The aim is to find the pressure at which the c-axis lattice thermal conductivity at 300 K of B2SbAs (P-4m2) equals 233.98 W/(m K) to within 2.00 W/(m K). Calculations were performed with PBEsol in Quantum ESPRESSO 7.5. Calculations are available only at 0, 4, 8 and 12 GPa.

The search starts at 0 GPa, with a result of 200.24 W/(m K). An end setting was used first and its value is too low. Only one side is left to search, and 8 GPa comes next, with 234.56 W/(m K).

With this result inside the tolerance, the search is complete. It required two runs. Exactly 233.98 W/(m K) is expected at about 7.86 GPa, as interpolated between the runs.